### Selecting among crystals of space group Amm2 that contain copper by volume per atom

Task: find which of 10 crystals of space group Amm2 that contain copper has a volume per atom of 11.035 Å³, within 0.300 Å³. Volume per atom is calculated one candidate at a time with PET-OMat-S in UPET 0.3.1.

Mean atomic mass is already known for each candidate:

| candidate | mean atomic mass (u) |
|---|---|
| Al2Co3Cu3 | 52.7 |
| MgCuO2 | 30.0 |
| In2NiCu2Ag3 | 92.4 |
| Co9Cu | 59.4 |
| NiCu2Sn | 76.1 |
| CuAg3Au2Sn2 | 127.3 |
| Cu3CS | 46.9 |
| TiNbCu4 | 65.8 |
| CuBiS2 | 84.2 |
| Ni2CuAg3Sn2 | 92.7 |

In earlier results for crystals of space group Amm2 that contain copper, the mean atomic mass and the volume per atom mostly rise together. A candidate with a higher mean atomic mass is therefore expected to have a larger volume per atom.

First run: CuAg3Au2Sn2, giving 18.740 Å³. To bring the value down, Co9Cu (mean atomic mass 59.4 u, so lower) is tried: 10.907 Å³. This is close enough to 11.035 Å³. The crystal sought has been found after two runs.